Tuning the pressure of ZnS (zinc blende) through the biaxial strain in the plane normal to [001]

The goal is to find the biaxial strain in the plane normal to [001] at which the pressure of ZnS (zinc blende) comes to 0.52 GPa, give or take 0.10 GPa. The tool for this is PBEsol, run in the unnamed plane-wave code. The calculations could be run only at -0.83, +1.12, +2.45 and +3.05 %.

We start at +3.05 %. The result is -1.74 GPa. The value stands too low at this point. Because stretching a crystal lowers the pressure in it, the right move is clear. The search goes to +2.45 %. There it finds -1.42 GPa. Following a straight line through the last two points leads to about -1.19 %. The nearest setting on offer is -0.83 %, and it yields 0.53 GPa. This result is close enough to the target of 0.52 GPa. The search is over after three runs.

The table that follows sums up the runs, from first to last.

```
strain (%)	pressure (GPa)
3.05	-1.74
2.45	-1.42
-0.83	0.53
```